The goal is the biaxial strain in the (0001) plane at which In6Sb2As3P (P3m1) has an in-plane stress of -0.95 GPa, to within 0.20 GPa. Each run uses PBE in the unnamed code. The choice of setting is limited to -2.4, -1.2, +1.2 and +2.4 %.

At -2.4 %, the result is -1.95 GPa. So far the result is too low. We know that more stretching needs more tensile stress. That points to -1.2 %, which gives -0.92 GPa. Close enough to the target of -0.95 GPa. The search ends after two runs. Between the runs, interpolation gives about -1.23 % for exactly -0.95 GPa.